The minimum direct gap of 15 crystals of space group R-3m is not yet known. One with 6.1 eV, within 0.1 eV, is wanted. They are calculated one at a time with PBE+D3(BJ) in VASP 6.6.1. The table below gives the formation energy of each candidate, taken from earlier calculations.

| candidate | formation energy (eV/atom) |
|---|---|
| CdPbI4 | −0.89 |
| As2Se3 | −0.13 |
| Bi2Te3 | −0.23 |
| LiLaBr4 | −1.74 |
| Sc2Se3 | −1.67 |
| BiSbTeSe2 | −0.25 |
| PbBi6Se10 | −0.42 |
| Sb2S3 | −0.34 |
| Sc2Te3 | −1.18 |
| HgPbI4 | −0.72 |
| As2Te2Se | −0.07 |
| KNaF2 | −2.78 |
| Bi2SeO2 | −0.81 |
| CdPtBr6 | −0.64 |
| Bi2TeSe2 | −0.31 |

Among crystals of space group R-3m, those with a higher formation energy mostly have a smaller minimum direct gap. Earlier results show this. The search uses it.

First comes Bi2SeO2, with a minimum direct gap of 1.6 eV. The value is too low. So the next pick is KNaF2, whose formation energy is lower, at −2.78 eV/atom. It gives 6.1 eV. This crystal meets the target of 6.1 eV. The search stops here.